Target: a density of 4.70 g/cm³ for BaF2 (fluorite), within 0.01 g/cm³. Setting: strain along [001] under uniaxial stress. Method: vdW-DF in SIESTA 5.4.2. Calculations are available only at -2.4, -1.2, 0, +1.2 and +2.4 %.

Run one uses 0 % and gives 4.75 g/cm³.

Because stretching a crystal usually lowers its density, a result that is too high points to +2.4 %. That setting gives 4.71 g/cm³. This is within the tolerance of the target, so the search stops.